## Crystals of space group R3m: looking for a chosen maximum zone-centre phonon frequency without LO shift

Using PET-OMat-S in UPET 0.3.1, we go through 10 crystals of space group R3m one by one, looking for a maximum zone-centre phonon frequency without LO shift of 262.1 cm⁻¹ within 20.0 cm⁻¹. The table below lists the mean atomic mass of each candidate, which is already known.

```
candidate	mean atomic mass (u)
LaCu4Pd	83.25
MgCu3HgS5	57.58
In3Au2Sb	143.36
Al4GeC2	29.23
SrTiNi2Sb2	82.73
Ga4In3P7	60.01
Mg4Cu4Se3S5	46.79
Zn5Te4Se	91.63
CaMgSi2Ge2	44.30
CeB3C3	29.80
```

Among crystals of space group R3m, a higher mean atomic mass has mostly gone with a lower maximum zone-centre phonon frequency without LO shift in earlier results. We use that to guide the choice.

1. Our first calculation is for Mg4Cu4Se3S5 and gives 366.6 cm⁻¹.
2. The value lies above the target, and MgCu3HgS5, whose mean atomic mass of 57.58 u is higher, is tried next. The result is 365.4 cm⁻¹.
3. Being too high, this points towards a higher mean atomic mass. The candidate Ga4In3P7, with a mean atomic mass of 60.01 u, gives 361.2 cm⁻¹.
4. The result is too high, so the next mean atomic mass should be higher. SrTiNi2Sb2 has 82.73 u. It gives 273.9 cm⁻¹.

This is the crystal we were looking for, so the search stops here.